Tuning the minimum direct gap of KCl (CsCl type) through the thickness of a film with (110) faces

For KCl (CsCl type), we look for the thickness of a film with (110) faces that brings the minimum direct gap to 4.197 eV, allowing a deviation of 0.006 eV, and we do so by running PBE calculations in VASP. We should keep in mind that runs are possible only at 8.1, 10.9, 13.6 and 16.3 Å.

Starting at 13.6 Å, we obtain 4.221 eV. The value is above the target, but from one run alone we cannot tell in which direction to go. A second run at 16.3 Å gives 4.242 eV. That step moved away from the target, so the next run is at 8.1 Å, on the other side, and it yields 4.117 eV. The target now lies between the results at 8.1 Å and 13.6 Å, so we try 10.9 Å, which lies between them. It gives 4.200 eV. The result therefore lies close enough to the target of 4.197 eV, and we stop after four runs.